The question is: what biaxial strain in the (10-10) plane brings the mean nearest-neighbour distance of AlGa2Sb3 (P3m1) to 2.6495 Å, to within 0.0010 Å? The calculations use PBEsol in the unnamed code. Runs can be done at -1, 0, +1 and +2 %, and at no other setting.

At -1 %, the first run gives 2.6354 Å. The next run uses +1 % and gives 2.6529 Å. This choice follows from two facts: the value so far is too low, and stretching a crystal usually moves its atoms apart. The target is between what -1 % and +1 % give. The next setting, 0 %, lies between them and gives 2.6489 Å. The value is close enough to the target of 2.6495 Å, so no further run is needed.